**Matching a target Young's modulus within a set of crystals that contain silicon**

Among 13 crystals that contain silicon, we look for one with a Young's modulus of 222.9 GPa, within 9.0 GPa, calculating the Young's modulus with PET-OMat-S in UPET for one candidate at a time. Earlier calculations give the volume per atom for every candidate, as summarised in the following table.

| candidate | structure | volume per atom (Å³) |
|---|---|---|
| LaZnSi | P6_3/mmc | 22.60 |
| ZrSiC2 | R3m | 13.56 |
| Ta2SiGe4Pb | P-42m | 26.75 |
| NiPdSiGe | P4mm | 13.90 |
| Ac3Si | P6_3/mmc | 34.25 |
| Ti2VSi | P4/mmm | 14.72 |
| Mn4Co2SiSn | P-4m2 | 12.27 |
| FeNiSi4 | R-3m | 13.06 |
| Si4PbC5 | Cm | 11.79 |
| Zr3TiAl3Si | Pm | 18.16 |
| Si5Ge4Pb3C4 | Pm | 18.12 |
| HfNb3Si4 | Pm | 15.93 |
| Si3Ge8Pb3 | Cm | 26.31 |

Earlier results for crystals that contain silicon show that those with a larger volume per atom mostly have a lower Young's modulus, and we use this to guide the choice among them.

First in line is Ti2VSi. Its Young's modulus is 111.1 GPa.

The value lies below the target, so we move to Si4PbC5, whose smaller volume per atom of 11.79 Å³ should help. It gives 349.3 GPa.

A linear estimate from the two latest results points to a volume per atom around 13.34 Å³, and ZrSiC2 (13.56 Å³) is the nearest candidate still left. It gives 145.9 GPa.

From a linear estimate based on the last two results, the target corresponds to a volume per atom near 12.89 Å³. The closest remaining candidate is FeNiSi4 (13.06 Å³), which yields 118.8 GPa.

FeNiSi4 does not follow the rule of thumb: its result lies further from the target, so the volume per atom is not the whole story. The search continues. Being below the target, this calls for a candidate with a smaller volume per atom. Mn4Co2SiSn, at 12.27 Å³, gives 222.8 GPa.

This is close enough to 222.9 GPa to satisfy the tolerance, and we take this crystal as the result.